## Strain along [11-20] under uniaxial stress required for a given mean nearest-neighbour distance in ZnS (wurtzite)

Task: find the strain along [11-20] under uniaxial stress at which ZnS (wurtzite) has a mean nearest-neighbour distance of 2.3362 Å (tolerance 0.0004 Å). Calculations are run with r2SCAN in VASP 6.6.1. Calculations can be carried out at -1.2, 0, +1.2 and +2.4 % and at no other settings.

The search begins at +1.2 %, which gives 2.3347 Å. The value so far is too low. Since stretching a crystal usually moves its atoms apart, the next setting was taken on the side this indicates: +2.4 %, which gave 2.3359 Å. This is within the tolerance, and the search ends.